The target is a density of states near the Fermi level of 1.458 states/eV per atom for Ni (fcc), with a tolerance of 0.001 states/eV per atom. The share of Ni replaced by In is varied, and each setting is calculated with LDA in Quantum ESPRESSO. Only the values 0, 3.7, 6.25 and 12.5 % can be sampled in the calculations.

A first run at 0 % yields 1.501 states/eV per atom.

Run one used the outermost setting, and the value came out too high. The remaining settings are all on one side. The search moved to 3.7 %. This run gave 1.458 states/eV per atom.

This is within the tolerance of the target. The search ends here.